## Identifying a crystal among crystals of space group R32 that contain oxygen with a required density

The aim is to find, among 9 crystals of space group R32 that contain oxygen, a crystal whose density is 7.4 g/cm³ to within 0.1 g/cm³. Candidates are calculated one after another using PBE in VASP. For all candidates, the mean atomic mass is available in advance, as follows.

```
candidate,mean atomic mass (u)
CaTiRu2O6,38.6
HfAl2PbO6,53.6
AlIn2BO6,36.3
SrZrFe2O6,38.7
Sc2ZrPbO6,48.4
LaCr2BO6,35.0
LaAl2BiO6,49.8
Sc2AlBiO6,42.2
SrSc2HfO6,45.2
```

In earlier results for crystals of space group R32 that contain oxygen, the mean atomic mass and the density mostly rise together, so that a higher mean atomic mass tends to accompany a higher density. This informs the choice of candidate.

The first result, for CaTiRu2O6, is 5.8 g/cm³.

The last value being too low, Sc2ZrPbO6 follows, with a higher mean atomic mass of 48.4 u. It returns 6.1 g/cm³.

The value lies below the target. Moving to a higher mean atomic mass, the next choice is HfAl2PbO6 (mean atomic mass: 53.6 u), with the result 8.3 g/cm³.

The straight line through the two most recent results reaches the target near a mean atomic mass of 51.5 u. LaAl2BiO6, with 49.8 u, is the closest candidate left. Its result is 7.4 g/cm³.

This is the crystal that was sought, and the search ends here.